At what pressure does AlBSbP (P3m1) arrive at a lattice parameter a of 3.6215 Å, give or take 0.0070 Å? The search below answers this with PET-MAD-S 1.6 calculations in UPET. Runs are available at 0, 3, 6, 9 and 12 GPa and at no other settings.

The search begins at 0 GPa, where the result is 3.7662 Å.

It is known that pressure usually shortens the lattice parameters. Since the value found so far is too high, the search shifts accordingly to 3 GPa, where the result is 3.7237 Å.

A straight line through the last two runs reaches the target at about 10.2 GPa. The nearest available setting is 9 GPa, which gives 3.6527 Å.

Fitting a straight line to the last two points puts the target near 11.6 GPa. At 12 GPa, the nearest setting available, the result is 3.6226 Å.

With that, the target of 3.6215 Å is met within the tolerance, and four runs turned out to be enough.